Searching crystals that contain potassium for a wanted bulk modulus

There are 12 crystals that contain potassium to choose from. We look for one with a bulk modulus of 162.2 GPa, within 6.0 GPa. The bulk modulus is calculated with MACE-MPA-0 in MACE 0.3.16, one candidate at a time. Earlier calculations give the formation energy of every candidate. These values are listed below.

```
candidate         structure  formation energy (eV/atom)
Rb3K3Bi2              P-6m2                      -0.344
KLiTa2O6               Pmm2                      -2.814
KYHf2O6               Fm-3m                      -3.214
KNbO3      cubic perovskite                      -2.590
K2HfRuO6              Fm-3m                      -2.095
KSbO2                  R-3m                      -1.347
KLaRu2O6             P4/mmm                      -1.842
K2Pd3Te4               Fddd                      -0.632
RbKNb2O6               Pma2                      -2.558
K2La2Sb2O              Imm2                      -1.354
K2BiSbO6                 R3                      -1.564
K4ZnAsP                 R3m                      -0.427
```

For crystals that contain potassium, earlier results link two properties. A higher formation energy mostly comes with a lower bulk modulus. We pick candidates with this in mind.

The first candidate is K2La2Sb2O. Its bulk modulus comes out as 35.1 GPa.

Too low. We move to a lower formation energy and choose KYHf2O6 (-3.214 eV/atom). The result is 163.8 GPa.

The value agrees with 162.2 GPa within the tolerance. So this crystal is the one we wanted.